Calculations with SevenNet-l3i5, performed in SevenNet 0.13.0, were used to establish at which share of Ge replaced by As the distance to the site's neighbours of Ge7Sn (Amm2) came to 2.5803 Å within a tolerance of 0.0030 Å. The calculations were restricted to 0, 3.57, 7.14 and 14.29 %, and no other settings were available.

Starting at 0 %, the calculation gave a value of 2.5074 Å. Because the opening run sat at an extreme of the range and its result fell short of the target, the search continued from the one side left open. Setting 7.14 % was tried next and yielded 2.5750 Å.

Continuing in the same direction, the next calculation was carried out at 14.29 % and gave 2.5822 Å. As this was within the tolerance, the search stopped at that point.